At which biaxial strain in the (001) plane does the volume per atom of Ta4Nb2N3 (Cm) reach 13.53 Å³, within 0.02 Å³? You answer this with r2SCAN calculations in VASP 6.6.1. Only the settings -1, 0, +1 and +2 % are available for runs.

The first run, at 0 %, gives 13.37 Å³.
So far the result is too low. We know that stretching a crystal usually gives it more volume. This tells us which side to search, and the next run uses +2 %, which gives 13.69 Å³.
The last two runs, joined by a straight line, suggest about +1.0 %. The closest available choice is +1 %, and it yields 13.53 Å³.
That meets the target within the tolerance. The search ends here, after three runs.

Here are all the runs so far, listed in the order in which they were done.

```
strain (%)  volume per atom (Å³)
0                          13.37
2                          13.69
1                          13.53
```